The target is a band gap of 3.487 eV, within 0.100 eV, among 11 crystals of 5 elements. The band gap is obtained for one candidate at a time from revTPSS calculations in VASP 6.6.1. The crystal structures used here had previously been relaxed with PBEsol.

For all candidates, the mean atomic mass is available beforehand. The values are as follows.

| candidate | structure | mean atomic mass (u) |
|---|---|---|
| Ba4ZrTiSn2O12 | I4/mmm | 55.89 |
| Y2Sc2AlInN6 | P2/m | 41.13 |
| Zn2CdHgSe2S2 | Pm | 83.23 |
| ZrHfPdPtSi2 | Pmc2_1 | 104.56 |
| KBe2BO3F2 | R32 | 17.10 |
| NaLaTiTaO6 | F-43m | 48.67 |
| AlIn3Sb2PN | Pmm2 | 82.49 |
| Li4ZrTiSi2O10 | P4mm | 21.28 |
| Ba2CaNb4PbO12 | I4/mmm | 54.28 |
| CaFePbBiO6 | F-43m | 60.81 |
| La3Y3TaNbO14 | P1 | 53.70 |

The choice is guided by earlier results for crystals of 5 elements, in which those with a higher mean atomic mass mostly have a smaller band gap. For NaLaTiTaO6, the first candidate, the calculated band gap is 0.000 eV. The result lies below the target. Moving to a lower mean atomic mass, the next candidate is KBe2BO3F2, at 17.10 u, and it gives 6.577 eV. A straight line through the last two results puts the target at a mean atomic mass of about 31.93 u. Of those left, Y2Sc2AlInN6 comes nearest (41.13 u), and it gives 0.771 eV. A straight line through the last two results puts the target at a mean atomic mass of about 29.89 u. Of the remaining candidates, Li4ZrTiSi2O10 comes nearest (21.28 u), and it gives 3.432 eV. This identifies the crystal sought, after four runs.